Screening crystals that contain tin for a target maximum zone-centre phonon frequency without LO shift

Question: which of 12 crystals that contain tin has a maximum zone-centre phonon frequency without LO shift of 646.8 cm⁻¹, within 20.0 cm⁻¹? The maximum zone-centre phonon frequency without LO shift is calculated with MACE-MPA-0 in MACE, one candidate at a time.

Earlier calculations give the bulk modulus of each candidate:

```
candidate          bulk modulus (GPa)
BaSnSO6 (F-43m)                   120
Zn3CdSn2O8 (Imm2)                 135
SiSnN2O (Cc)                       70
Si11Sn (P3m1)                      80
Si7SnC8 (P3m1)                    204
PtSnPbC (P3m1)                     64
SnSiO4 (P2_12_12)                 229
Ge3Sn2Te4Se (R3m)                  28
MgHgSn2As4 (I-4)                   47
Ge3Sn3P8 (R-3m)                    69
MgSnPbSe3 (P3m1)                   50
SiGeSn2 (Pm)                       52
```

For crystals that contain tin, earlier results suggest that the maximum zone-centre phonon frequency without LO shift is mostly higher where the bulk modulus is higher, so the choice follows the bulk modulus.

First up is Si11Sn, at 423.4 cm⁻¹. To go up, the next choice is Zn3CdSn2O8, whose bulk modulus of 135 GPa is higher. It gives 640.6 cm⁻¹. This is the crystal that was wanted, and the search ends.